## Finding the right thickness of a film with (10-10) faces for a chosen electron affinity in MgTe (wurtzite)

We look for the thickness of a film with (10-10) faces that gives MgTe (wurtzite) an electron affinity of 3.384 eV, within 0.010 eV. Each run is a PBE calculation in ABINIT. Runs were possible at a fixed set of settings only. These were 4, 8, 12 and 16 Å.

A first calculation at 4 Å gives 2.962 eV. A value that is too low at an end of the range leaves just one direction to go. So the search moves to 8 Å. This run gives 3.339 eV. That step went the right way but not far enough. So we go on to 16 Å. It gives 3.416 eV. Since 8 Å and 16 Å fall on either side of the target, 12 Å comes next. It yields 3.384 eV. The value is within the tolerance. No further runs are needed.